The search covers 8 crystals of space group I4mm. The goal is a longitudinal speed of sound of 6.138 km/s, within 0.090 km/s. One by one, candidates get a MACE-MPA-0 calculation in MACE 0.3.16. Past calculations have worked out the mean nearest-neighbour distance for each of these crystals. The table below collects them.

| candidate | mean nearest-neighbour distance (Å) |
|---|---|
| Hf2TiCN2 | 2.1673 |
| CoNiMo | 2.5359 |
| CoNi2Mo2 | 2.5119 |
| Hf3TiCN3 | 2.2218 |
| ScGaInSb3 | 2.8750 |
| Ca4SbAs | 3.1136 |
| NiPt3Si4 | 2.3987 |
| Ta2VSiC2 | 2.1922 |

A rule of thumb guides the next pick. In earlier results for crystals of space group I4mm, those with a larger mean nearest-neighbour distance mostly have a lower longitudinal speed of sound. First up is ScGaInSb3, with a longitudinal speed of sound of 3.521 km/s. Too low. Ta2VSiC2 has a smaller mean nearest-neighbour distance, namely 2.1922 Å, so it comes next. It gives 6.105 km/s. With 6.105 km/s, Ta2VSiC2 is close enough. The search ends here.